# Mo (bcc): finding the share of Mo replaced by Au that gives the wanted density

We look for the share of Mo replaced by Au at which the density of Mo (bcc) reaches 17.23 g/cm³, within 0.40 g/cm³, and answer this with PBEsol calculations in VASP. We restrict the search to 0, 25, 50, 75 and 100 %, since the setup allows runs at these settings only.

We begin with a run at 50 %, which gives 14.97 g/cm³.

We are below the target, but one result cannot show the direction. A second run at 75 % gives 17.16 g/cm³. This lies within the tolerance, and the search closes after two runs.